# Band gap of Al2GaP2N (P3m1) as a function of biaxial strain in the (0001) plane

Search over biaxial strain in the (0001) plane for Al2GaP2N (P3m1). Goal: band gap = 0.40 eV within 0.01 eV. Runs: r2SCAN, VASP. Runs are available only at -2.25, -1.5, -0.75 and 0 %.

The first calculation, at 0 %, gives 0.55 eV.

Result of the first run is above the target. That run already sat at the limit of the range, so the search can only move one way. -0.75 % gives 0.50 eV.

A line through the last two results gives about -2.25 %. Nearest setting is -2.25 %, result 0.39 eV.

That meets the tolerance. No further runs needed.